We look for the strain along [110] under uniaxial stress that brings the transverse strain of Si4GeC5 (I-4m2) to -0.324 %, allowing a deviation of 0.060 %. Each run uses PBEsol in the unnamed plane-wave code. The available settings are -2.4, -1.2, +1.2 and +2.4 %, and no other values can be run.

Starting at +2.4 %, we obtain -0.589 %. The value so far is too low. Since a crystal that is stretched in one direction usually shrinks across it, the next setting to try is -1.2 %, which gives 0.323 %.

A straight line through the last two runs reaches the target at about +1.4 %. The nearest available setting is +1.2 %, which gives -0.304 %. Since this value lies within the tolerance, no further run is needed.